To find the pressure that brings the volume per atom of ZrTiSe4 (P-4m2) to 20.9 Å³ within 0.1 Å³, a series of PBEsol calculations was run in Quantum ESPRESSO. Calculations are, however, available only at 0, 1.5, 3 and 4.5 GPa, so the answer must be drawn from these settings alone.

A first calculation at 0 GPa produces 21.9 Å³. 3 GPa is the setting taken next. The reasoning is straightforward: the value is at present too high, and pressure lowers the volume per atom. At 3 GPa the calculation gives 21.2 Å³. On a linear estimate, the target should be met at approximately 4.3 GPa. The closest setting on offer is 4.5 GPa, and there the result is 20.9 Å³. This agrees with the target of 20.9 Å³ to within the tolerance, and the search ends after three runs.